**The biaxial strain in the (001) plane at which K6TaNbO16 (C2) reaches a desired mean nearest-neighbour distance**

This search asks which biaxial strain in the (001) plane gives K6TaNbO16 (C2) a mean nearest-neighbour distance of 1.8507 Å, to within 0.0009 Å. Each step is a PBE calculation in VASP. We can compute the crystal only at -3, -2, -1 and 0 %.

A first calculation at 0 % yields 1.8624 Å.
The current value is too high. It is known that stretching a crystal usually moves its atoms apart, so the search shifts to -2 % and finds 1.8502 Å.
The value falls inside the tolerance around the target, which ends the search after two runs.
Interpolating between the runs, exactly 1.8507 Å would fall at about -1.92 %.